The question is which of 10 crystals of space group P-43m reaches a bulk modulus of 171.5 GPa, with a tolerance of 3.0 GPa. Candidates are calculated individually with r2SCAN in the unnamed plane-wave code. Earlier calculations provide the volume per atom of all candidates. They are collected in the table below.

```
candidate    volume per atom (Å³)
Si7C                       17.296
Mg3ZnSe4                   25.388
Hg4TeSe3                   31.008
La4Pt4Bi3Sb                27.542
YSc3Pt4Bi4                 23.356
Y3GaN4                     16.377
BeCu3Te4                   24.296
Ge7C                       19.759
In4Sb3P                    32.629
V4Fe4BiSb3                 16.144
```

The candidates are crystals of space group P-43m. For such crystals of space group P-43m, earlier results link a larger volume per atom with a lower bulk modulus in most cases. The choice relies on this link. Mg3ZnSe4 is calculated first and gives 53.0 GPa. The value falls short of the target, so the search moves to a smaller volume per atom. V4Fe4BiSb3, at 16.144 Å³, gives 169.4 GPa. This is within the tolerance. The search ends after two runs with this crystal.